**NbAs (I4_1md): locating the pressure that yields a chosen longitudinal speed of sound**

For NbAs (I4_1md), the pressure is sought at which the longitudinal speed of sound equals 6.50 km/s to within 0.02 km/s. The longitudinal speed of sound is calculated with PBEsol using VASP. No settings other than 0, 2.5, 5 and 10 GPa could be computed in this series.

Starting at 0 GPa, the calculation yielded 6.13 km/s. Because the first run was made at the extreme setting and its result was too low, the search can proceed in one direction only. The run at 5 GPa followed and gave 6.32 km/s. A linear estimate from the last two results places the target near 9.7 GPa. The run at 10 GPa, the closest setting available, gave 6.50 km/s. The target is thus met within the tolerance, and the search concludes.